# Setting the maximum zone-centre phonon frequency without LO shift of Mg2As2O7 (C2/m) through the choice of biaxial strain in the (010) plane

We seek the biaxial strain in the (010) plane at which the maximum zone-centre phonon frequency without LO shift of Mg2As2O7 (C2/m) reaches 918.5 cm⁻¹ within 4.0 cm⁻¹, using calculations with PBE in the unnamed code. The accessible settings are limited to -3, -1.5, 0, +1.5 and +3 %.

We start at 0 %, which gives 931.8 cm⁻¹. This exceeds the target, and a single point does not show which way to move. A run at +3 % gives 888.5 cm⁻¹. A straight line through the last two runs reaches the target at about +0.9 %. The nearest available setting, +1.5 %, gives 910.8 cm⁻¹. No setting meets the tolerance. The target 918.5 cm⁻¹ lies between the results for the neighbouring settings 0 % and +1.5 %, and neither is close enough. The closest is +1.5 %, with 910.8 cm⁻¹. Linear interpolation reaches the target at about +0.9 %.